**Finding the biaxial strain in the (001) plane that gives HfTi2N3 (C2/m) the wanted density**

We look for the biaxial strain in the (001) plane at which HfTi2N3 (C2/m) has a density of 8.41 g/cm³, within 0.03 g/cm³, and run PET-OMat-S calculations in UPET 0.3.1 to find it. We can run the calculations only at -3, -1.5, 0, +1.5 and +3 %.

Starting at -3 %, we obtain 8.75 g/cm³. With the value too high, we turn to 0 %, because stretching a crystal usually lowers its density. This run gives 8.42 g/cm³. The result falls within the tolerance, and we stop after two runs.